### The volume per atom across crystals that contain chromium and the search for a target value

The task is to find, among 13 crystals that contain chromium, a crystal whose volume per atom is 8.709 Å³ within 0.400 Å³. The calculations use MACE-MPA-0 in MACE 0.3.16. They are done one candidate at a time. The mean atomic mass is available for all candidates:

<table>
<tr><th>candidate</th><th>structure</th><th>mean atomic mass (u)</th></tr>
<tr><td>Cr3Ag2TeSe5S</td><td>P31m</td><td>77</td></tr>
<tr><td>Cr3Ag2TeS6</td><td>P-62m</td><td>58</td></tr>
<tr><td>NbCr2WN2</td><td>P4/nmm</td><td>68</td></tr>
<tr><td>CrGa4</td><td>Im-3m</td><td>66</td></tr>
<tr><td>HfCr2N3</td><td>I4/mmm</td><td>54</td></tr>
<tr><td>CaLu2CrO6</td><td>R-3</td><td>54</td></tr>
<tr><td>La2VCrO6</td><td>P4/mmm</td><td>48</td></tr>
<tr><td>MnCr2B2</td><td>P4/mbm</td><td>36</td></tr>
<tr><td>CrC</td><td>WC type</td><td>32</td></tr>
<tr><td>V3Cr5</td><td>P4/mmm</td><td>52</td></tr>
<tr><td>Ba2CrReO6</td><td>Fm-3m</td><td>61</td></tr>
<tr><td>HfCrN</td><td>Cmmm</td><td>81</td></tr>
<tr><td>ZnCr2Se4</td><td>spinel</td><td>69</td></tr>
</table>

Among crystals that contain chromium, a higher mean atomic mass mostly goes with a larger volume per atom. Earlier results show this. It guides which candidate to try next.

The first candidate is NbCr2WN2. Its volume per atom comes out as 10.978 Å³. The result is too high. Ba2CrReO6 has a lower mean atomic mass, namely 61 u. It comes out at 13.470 Å³. Ba2CrReO6 did not behave as the rule of thumb predicts. Its result is further from the target. The mean atomic mass is only part of the picture. We are above the target. We pick a crystal with a lower mean atomic mass. That is La2VCrO6, with 48 u, and it gives 12.264 Å³. Above the target, so we move to a lower mean atomic mass. MnCr2B2 (36 u) yields 8.825 Å³. This crystal is the one sought. The search took four runs.